## Finding the biaxial strain in the (100) plane that gives Ba2ZrSnO6 (P4/mmm) a target volume per atom

For Ba2ZrSnO6 (P4/mmm), which biaxial strain in the (100) plane brings the volume per atom to 14.102 Å³, within 0.050 Å³? Each trial is a WC calculation in SIESTA 5.4.2. The available settings are -1.5, 0, +1.5 and +3 %. There are no runs at any other setting.

The first calculation, at 0 %, yields 14.452 Å³.

We know that stretching a crystal usually gives it more volume. With the current value too high, that points to −1.5 %, and the run there gives 14.135 Å³.

That is close enough to 14.102 Å³, within the tolerance, so the search ends after two runs.